The question is at which biaxial strain in the (111) plane the density of ZnO (zinc blende) reaches 5.666 g/cm³, within 0.020 g/cm³. I answered it with PBEsol calculations in VASP. Keep in mind that runs are only possible at 0, +1.5, +3 and +4.5 %, so the answer has to be one of those settings.

The first run, at 0 %, gives 5.706 g/cm³.

The value so far is too high. Since stretching a crystal usually lowers its density, the next setting to try is +3 %, which gave 5.520 g/cm³.

The target lies between the results at 0 % and +3 %, so the next run is at +1.5 %, in between. It gives 5.612 g/cm³.

So the search ends without a match. The results for 0 % and +1.5 % bracket 5.666 g/cm³, but both are outside the tolerance. The nearest is 0 % at 5.706 g/cm³, and a linear interpolation suggests the target would be reached at about +0.6 %.